For Ga5In3Se6S2 (P3m1), the task is to find the biaxial strain in the (0001) plane at which the volume per atom comes to 26.722 Å³, give or take 0.050 Å³. The runs were done with rev-vdW-DF2 in VASP 6.6.1. Since the calculations can only be done at -1, 0, +1 and +2 %, the question really comes down to which of these settings gets closest.

A first run at 0 % gives 25.992 Å³. The current result is too low, and stretching a crystal usually gives it more volume. Putting those two together, the next setting to try was +2 %. It gave 26.711 Å³. That is within the tolerance, so the search stops here.